**On the biaxial strain in the (0001) plane required for a given volume per atom of NaTlO2 (R-3m)**

For NaTlO2 (R-3m), the biaxial strain in the (0001) plane is sought at which the volume per atom comes to 13.070 Å³, within 0.020 Å³. Each run is a calculation with PBEsol+D3(BJ) in SIESTA. The set of settings at which calculations were possible is limited to -3, -2, -1 and 0 %.

The starting point is 0 %, for which the calculation returns 13.228 Å³. At this stage the result is too high. It is known that stretching a crystal usually gives it more volume, and the search therefore moves to -2 %. This setting gives 12.912 Å³. On a linear estimate from the last two points, the target should be reached at roughly -1.0 %. At -1 %, the nearest setting available, the calculation gives 13.067 Å³. The result at -1 %, 13.067 Å³, satisfies the target, so -1 % is taken as the answer.

The following table gathers the runs described in this section, listed in the order in which they were performed.

\begin{tabular}{lr}
\hline
strain (\%) & volume per atom (Å³) \\
\hline
0 & 13.228 \\
-2 & 12.912 \\
-1 & 13.067 \\
\hline
\end{tabular}